Using MACE 0.3.16 at the MACE-MPA-0+D3(BJ) level, we search for the strain along [1-100] under uniaxial stress at which GeO2 (P3_121) attains a volume per atom of 13.83 Å³, to within 0.01 Å³. The settings considered here are limited to -1.6, -0.8, 0, +0.8 and +1.6 %.

A first run is performed at 0 % and gives 13.77 Å³.

The present value is too low. Because stretching a crystal usually gives it more volume, the appropriate next setting is +0.8 %, and this yields 13.83 Å³. This value meets the target within the tolerance, and no further calculations are required.